Which of 12 crystals of space group P4/mmm that contain silver has a bulk modulus of 143.5 GPa, to within 5.0 GPa? I answer it with PBEsol in the unnamed plane-wave code, one candidate after another.

Here is the mean nearest-neighbour distance for each candidate, as known from earlier calculations.

| candidate | mean nearest-neighbour distance (Å) |
|---|---|
| Al4Ni3Ag | 2.497 |
| Al2CuAg | 2.720 |
| ZnNiAg2 | 2.715 |
| AgMo3 | 2.708 |
| TaCo2Ag | 2.593 |
| TiCo6AgC2 | 2.009 |
| Ag2PtIr | 2.707 |
| Ta2Al5Ag | 2.747 |
| Mn6AlAgC2 | 2.058 |
| InAg2Au | 2.877 |
| Co2AgMo | 2.572 |
| NiAgRu2 | 2.582 |

Among crystals of space group P4/mmm that contain silver, a larger mean nearest-neighbour distance mostly goes with a lower bulk modulus, according to earlier results. That guides which candidate I try.

I start with Ag2PtIr, which gives 203.7 GPa.

Since the result lies above the target, I pick InAg2Au, whose mean nearest-neighbour distance is larger at 2.877 Å. It gives 114.7 GPa.

Going by a straight line through the last two results, the target lies near a mean nearest-neighbour distance of 2.822 Å. The closest remaining candidate is Ta2Al5Ag, at 2.747 Å, which gives 136.8 GPa.

A linear estimate places the target at a mean nearest-neighbour distance near 2.708 Å. Among the remaining crystals, AgMo3 with 2.708 Å is closest. It gives 209.2 GPa.

Too high, so I move to a larger mean nearest-neighbour distance. Al2CuAg has 2.720 Å and comes out at 112.1 GPa.

The result falls short, so a crystal with a smaller mean nearest-neighbour distance comes next. For ZnNiAg2 (2.715 Å) I get 141.1 GPa.

That is within the tolerance, so this is the crystal the search was for.